Finding a suitable volume per atom among crystals of space group Amm2

One by one, 9 crystals of space group Amm2 are calculated with PET-MAD-S 1.6 in UPET, with the goal of finding a volume per atom of 10.8 Å³ within 0.4 Å³. We start from the mean atomic mass of the candidates, which is known and listed here.

```json
[
  {"candidate": "Ti3VSi8", "mean atomic mass (u)": 35},
  {"candidate": "NaLiB2F8", "mean atomic mass (u)": 17},
  {"candidate": "InB3P2N2", "mean atomic mass (u)": 30},
  {"candidate": "Y2GaPb2As", "mean atomic mass (u)": 123},
  {"candidate": "Pd2Pt4Ge3", "mean atomic mass (u)": 135},
  {"candidate": "Al2GaInP4", "mean atomic mass (u)": 45},
  {"candidate": "TaTlF8", "mean atomic mass (u)": 54},
  {"candidate": "HfTi8", "mean atomic mass (u)": 62},
  {"candidate": "ZrGePb2O6", "mean atomic mass (u)": 67}
]
```

For crystals of space group Amm2, earlier results indicate that the volume per atom is mostly larger where the mean atomic mass is higher. This relation helps in choosing which candidate to try. A first calculation on Pd2Pt4Ge3 yields 15.4 Å³. Since the value is too high, we move to a crystal with a lower mean atomic mass, namely ZrGePb2O6 at 67 u. Its result is 13.7 Å³. This is too high, so a crystal with a lower mean atomic mass is chosen next: Al2GaInP4, with a mean atomic mass of 45 u. It gives 21.7 Å³. Contrary to the expected tendency, Al2GaInP4 lies further from the target. The mean atomic mass alone does not decide the outcome, and we continue. As the value is too high, the next candidate should have a lower mean atomic mass. For NaLiB2F8, with 17 u, the calculation gives 10.9 Å³. The search thus ends with this crystal, which matches the target of 10.8 Å³ within the tolerance. In total it took four runs.